The biaxial strain in the (0001) plane at which the mean nearest-neighbour distance of W4Te3Se5 (P3m1) reaches 2.583 Å, within 0.001 Å, is sought by calculations with PBE+D3(BJ) in VASP 6.6.1. No settings other than -1.5, -0.75, 0, +0.75 and +1.5 % were considered in the runs.

At +0.75 %, the first run yields 2.592 Å. It is known that stretching a crystal usually moves its atoms apart. As the current value is too high, -0.75 % is run next and gives 2.583 Å. The target of 2.583 Å is met within the tolerance, and the search is stopped.